Our task is to find the biaxial strain in the (001) plane that brings the in-plane stress of K2CuSb (Cmcm) to 0.5 GPa, within 0.1 GPa. Each trial is a calculation with PBE, run in VASP 6.6.1. The choice is restricted. Runs are possible at -2, -1, +1 and +2 %, and not at values in between.

We start at +1 %. The result is 0.3 GPa.
Here the result is too low. Since more stretching needs more tensile stress, we can tell where to look rather than guess. The next run uses +2 %, and it yields 0.6 GPa.
This is within the tolerance of the target, so the search ends after two runs.
The runs can also be interpolated. This gives about +1.67 % as the setting for exactly 0.5 GPa.